Search among films that contain oxygen for a target band gap

This page records a search among 11 films that contain oxygen for a band gap of 5.44 eV, within 0.20 eV. Each candidate is calculated in turn with PBEsol in Quantum ESPRESSO 7.5. From earlier calculations, the following values of mean nearest-neighbour distance are available for the candidates:

| candidate | crystal structure | film | mean nearest-neighbour distance (Å) |
|---|---|---|---|
| ZnBeO2(110) | I-42d | 6.0 Å | 1.6616 |
| ScInO3(11-20) | P3m1 | 10.1 Å | 2.0484 |
| MgCo2O3(001) | – | 12 Å, Mg at the surface | 2.0486 |
| V2O3(0001) | R-3c | 7.1 Å | 1.8561 |
| ScNbO4(100) | Pmn2_1 | 6.8 Å | 1.8921 |
| CO2(001) | P4_12_12 | 7.0 Å | 1.3216 |
| MgZn2O3(11-20) | P3m1 | 6.5 Å | 1.9013 |
| LiTaO3(100) | Cmcm | 6.6 Å | 1.8755 |
| TaNbO5(010) | P2_1/m | 3.8 Å | 1.8549 |
| Sc2O3(100) | C2/m | 11.3 Å | 2.0362 |
| ZnCdO2(100) | Pmn2_1 | 5.1 Å | 1.9619 |

Among films that contain oxygen, a larger mean nearest-neighbour distance has mostly been found together with a smaller band gap in earlier results. The choice of the next candidate was guided by this.

1. The search is started with MgCo2O3(001). Its band gap is found to be 0.00 eV.
2. The result is below the target. CO2(001), whose mean nearest-neighbour distance is smaller (1.3216 Å), is calculated next, and 5.37 eV is obtained.

The target of 5.44 eV is met within the tolerance, so this crystal is the one that was looked for.